Screening of crystals that contain arsenic with respect to minimum direct gap

A crystal with a minimum direct gap of 0.92 eV, within 0.08 eV, was searched for among 15 crystals that contain arsenic. To this end, the minimum direct gap was computed with VASP, using G0W0@PBEsol, for one candidate at a time. The crystal structures had been relaxed beforehand with PBEsol.

For each candidate, the mean atomic mass is already known and is given in the table below.

```
candidate           mean atomic mass (u)
Mg2AsI (R3m)                        62.6
In4AsP3 (Amm2)                      78.4
Al3As2P (P3m1)                      43.6
BaMg2As2 (P-3m1)                    67.2
AlIn2As3 (I-4m2)                    80.2
K2AuAs (Cmcm)                       87.5
Ca2AsCl (P3m1)                      47.6
Al2Ga2As3P (P-4m2)                  56.1
Al4AsP3 (Amm2)                      34.5
AlGa3As2P2 (P-4m2)                  56.0
SrAs2O6 (P-31m)                     37.1
AlAs (zinc blende)                  51.0
GaIn2AsP2 (Imm2)                    72.7
LiAsSe2 (Cc)                        60.0
Ga3As2P (Imm2)                      65.0
```

Candidates were selected with the help of earlier results for crystals that contain arsenic, which show that a higher mean atomic mass mostly coincides with a smaller minimum direct gap.

The calculation for Ca2AsCl, chosen as the first candidate, yielded 2.50 eV. Since the value exceeded the target, BaMg2As2, with a higher mean atomic mass of 67.2 u, was calculated next, yielding 2.23 eV. As the value was too high, AlIn2As3 was taken next because of its higher mean atomic mass of 80.2 u. A value of 0.95 eV was obtained. This crystal is therefore the one that was sought, and the search was ended.